## Search for a target ionisation energy among films that contain lithium

For 8 films that contain lithium, the question is which one reaches an ionisation energy of 6.0 eV within 0.1 eV. One candidate after another is calculated with PBE, using VASP. The calculations start from structures previously relaxed with PBEsol. The following table lists the band gap of each candidate, known from earlier calculations.

```json
[
  {"candidate": "NaLiCl2(110)", "crystal structure": "P4/mmm", "film": "5.4 Å", "band gap (eV)": 5.408},
  {"candidate": "LiAsSe2(010)", "crystal structure": "Cc", "film": "13.5 Å", "band gap (eV)": 0.636},
  {"candidate": "Li3Al3Cl2F10(110)", "crystal structure": "–", "film": "9 Å, Cl at the surface", "band gap (eV)": 5.375},
  {"candidate": "LiAgSe(100)", "crystal structure": "P2_1", "film": "12.3 Å", "band gap (eV)": 1.350},
  {"candidate": "LiGaO2(11-20)", "crystal structure": "R-3m", "film": "5.8 Å", "band gap (eV)": 2.559},
  {"candidate": "RbNaLi2O2(100)", "crystal structure": "Pmn2_1", "film": "6.9 Å", "band gap (eV)": 1.433},
  {"candidate": "NaLiS2(010)", "crystal structure": "C2/m", "film": "9.2 Å", "band gap (eV)": 1.364},
  {"candidate": "LiScTe2(11-20)", "crystal structure": "R3m", "film": "6.9 Å", "band gap (eV)": 1.075}
]
```

Among films that contain lithium, a larger band gap has mostly gone with a higher ionisation energy in earlier results. The choice of candidate follows this.

As a starting point, Li3Al3Cl2F10(110) is calculated, giving an ionisation energy of 8.2 eV.

A smaller band gap is needed after this high result, and LiGaO2(11-20), at 2.559 eV, is calculated next, giving 6.0 eV.

The result matches the target of 6.0 eV within the tolerance, so this is the crystal that was looked for.